### Tuning the density of HgS (P6_3mc) by biaxial strain in the (0001) plane

To find the biaxial strain in the (0001) plane that brings the density of HgS (P6_3mc) to 7.561 g/cm³ (within 0.009 g/cm³), a series of Stillinger-Weber calculations was run in LAMMPS. Runs are available only at 0, +0.75, +1.5 and +2.25 %.

At 0 %, the starting point, the result is 7.687 g/cm³. Current result: too high. It is known that stretching a crystal usually lowers its density. That points to +0.75 %, which gives 7.625 g/cm³.

A straight line through the last two runs reaches the target at about +1.52 %. The nearest available setting is +1.5 %, which gives 7.565 g/cm³. That is within tolerance of the target, so the search stops here.